The question to be answered is at which biaxial strain in the (001) plane the density of MgZn4O5 (I-4) reaches 4.91 g/cm³, within 0.01 g/cm³. It is answered by calculations with MACE-MPA-0 in MACE. The settings at which a calculation may be performed are restricted to -2, -1, 0, +1 and +2 %.

First, the calculation is carried out at +2 %. The result is 4.87 g/cm³. The next setting is fixed by the observation that stretching a crystal usually lowers its density. As the present value is too low, the run is made at 0 %. It gives 4.91 g/cm³. This value is accepted, as it lies within the tolerance of the target.